The task is to find the pressure at which the density of BaAl2SnO6 (R32) reaches 6.092 g/cm³, within 0.010 g/cm³. This is answered by calculations with MACE-MPA-0 in MACE. Runs are possible at 0, 2.5, 5 and 7.5 GPa, and at no intermediate or other setting.

The initial calculation at 2.5 GPa yields 5.902 g/cm³.

The current value is too low. It is known that pressure raises the density, so the search continues with 7.5 GPa, which yields 6.090 g/cm³. This lies within the tolerance of the target value, and no further runs are needed.